**Locating a crystal with a set Fermi velocity among crystals that contain ruthenium**

The Fermi velocity of 9 crystals that contain ruthenium is calculated one candidate at a time, with SCAN in VASP, until one reaches 4.5 ×10⁵ m/s within 0.1 ×10⁵ m/s. Geometries come from a prior relaxation with PBEsol.

For all candidates the mean atomic mass is known and listed below.

| candidate | structure | mean atomic mass (u) |
|---|---|---|
| RhRu | R-3m | 102 |
| IrRu | WC type | 147 |
| NbRu | CsCl type | 97 |
| IrRu | R-3m | 147 |
| Fe2PtRu | P4/mmm | 102 |
| CoCuRu | P3m1 | 75 |
| Fe2NiRu | P2/m | 68 |
| CoRu | R-3m | 80 |
| NiCuRu | I4mm | 74 |

Earlier results for crystals that contain ruthenium show that a higher mean atomic mass mostly goes with a higher Fermi velocity. This guides the choice of candidates.

The first candidate is IrRu (WC type), with a Fermi velocity of 6.0 ×10⁵ m/s.

This is too high, so the next candidate has a lower mean atomic mass: RhRu, with 102 u. It gives 6.6 ×10⁵ m/s.

Contrary to the rule of thumb, the result for RhRu moved away from the target, which shows that mean atomic mass is not all that counts. As the value is too high, I went on to Fe2NiRu, whose mean atomic mass of 68 u is lower. The calculation gives 3.0 ×10⁵ m/s.

Following a linear estimate, the target should lie at a mean atomic mass of about 82 u. No remaining crystal is closer to this than CoRu, at 80 u. Its result is 4.5 ×10⁵ m/s.

This meets the target within the tolerance, so the search ends here with this crystal.